Calculations with PET-OMAD-S+D3(BJ) in UPET are used to find the pressure at which the density of YAlO3 (P3m1) equals 4.809 g/cm³ within 0.020 g/cm³. The choice is limited to 0, 2, 4 and 6 GPa, since calculations are possible at these settings and at no others.

A first run at 0 GPa yields 4.759 g/cm³. It is known that pressure raises the density. Because the current value is too low, the next run used 2 GPa and obtained 4.848 g/cm³. The search ends without a match. The target of 4.809 g/cm³ lies between the results for 0 GPa and 2 GPa, which are adjacent settings, yet both miss the tolerance. Of the two, 2 GPa comes closest with 4.848 g/cm³. Linear interpolation puts the target near 1.1 GPa.